Setting the volume per atom of MnFeNi3Pd3 (Amm2) by biaxial strain in the (001) plane

We looked for the biaxial strain in the (001) plane that brings the volume per atom of MnFeNi3Pd3 (Amm2) to 12.78 Å³ (tolerance 0.02 Å³), calculating with PBEsol in VASP. Only -1.5, 0, +1.5 and +3 % can be used as settings for the runs.

A first calculation at 0 % yields 12.52 Å³. So far the result is too low, and stretching a crystal usually gives it more volume. That points to +1.5 %, which gives 12.66 Å³. A straight line through the last two runs reaches the target at about +2.8 %. The nearest available setting is +3 %, which gives 12.79 Å³. That meets the tolerance, and the search finishes after three runs.